Among 11 crystals of space group P4/nmm, a crystal is sought whose c-axis phonon-limited resistivity at 300 K is 106 μΩ cm, within 4 μΩ cm. Each candidate is calculated in turn with PBEsol, using the unnamed code.

The Drude plasma energy of every candidate is known from previous calculations and is tabulated as follows.

```
candidate  Drude plasma energy (eV)
ZrS                            6.33
NiRu                           6.95
NaCdSi                         4.60
TiRuGe                         3.26
TaRuGe                         4.30
PdRu                           7.20
LaRuSi                         3.58
PtRu                           7.52
ScHfSn                         3.00
TiCuW                          4.53
LaRuC                          3.53
```

Earlier results for crystals of space group P4/nmm show that those with a higher Drude plasma energy mostly have a lower c-axis phonon-limited resistivity at 300 K. This guides the choice of candidates.

The search begins with LaRuSi. Its c-axis phonon-limited resistivity at 300 K is calculated as 36 μΩ cm.

This is too low, so a crystal with a lower Drude plasma energy is taken next: ScHfSn, whose Drude plasma energy is 3.00 eV. It gives 110 μΩ cm.

The calculation for ScHfSn gives 110 μΩ cm, which meets the target after two runs.